Finding the biaxial strain in the (001) plane at which Ga2O3 (C2/m) reaches a set band gap

The aim is to find the biaxial strain in the (001) plane at which Ga2O3 (C2/m) has a band gap of 3.872 eV, to within 0.020 eV. The runs use HSE06 in VASP 6.6.1. These calculations start from structures that had already been relaxed with r2SCAN. The settings available for the runs are -2, -1, 0, +1 and +2 %, and no others.

Run one is at −2 %. It gives 4.374 eV. The value from the first run, made at the extreme setting, is too high. With only one direction left, we take −1 % next. The result is 4.293 eV. We keep going in the same direction, to 0 %, since the last step did not go far enough. The result is 4.197 eV. This moved in the right direction, though not far enough. The next run is further on, at +1 %, and gives 4.059 eV. Following a straight line through the two latest results, the target should lie near +2.4 %. The run at +2 %, the nearest setting, gives 3.884 eV. This meets the target of 3.872 eV within the tolerance. The search is complete.